We search 10 crystals of space group P3m1 for an effective electron mass of 0.169 mₑ, within 0.010 mₑ, calculating one candidate after another with r2SCAN+D3(BJ) as implemented in GPAW 26.7.0. The crystal structures had been relaxed beforehand with PBE.

For reference, the following table lists the minimum direct gap of each candidate, taken from earlier calculations.

```
candidate   minimum direct gap (eV)
Al4GaInSb6                     0.49
Al2AsP                         2.25
ZnBeTeSe                       1.80
Ga2AsP                         1.09
Zn2CdHgS4                      1.10
GaAlSb2                        0.64
Al3SbAs2                       0.99
GaInP2                         1.00
GaAlP2                         2.08
GaAlAs2                        1.26
```

For crystals of space group P3m1, a larger minimum direct gap has mostly gone along with a larger effective electron mass in earlier results. That trend guides which candidate to try.

Our first calculation, for GaAlP2, yields 0.358 mₑ.

Since the result is above the target, the next candidate should have a smaller minimum direct gap. We pick Ga2AsP (1.09 eV), which gives 0.176 mₑ.

It therefore matches the target of 0.169 mₑ, and the search is complete.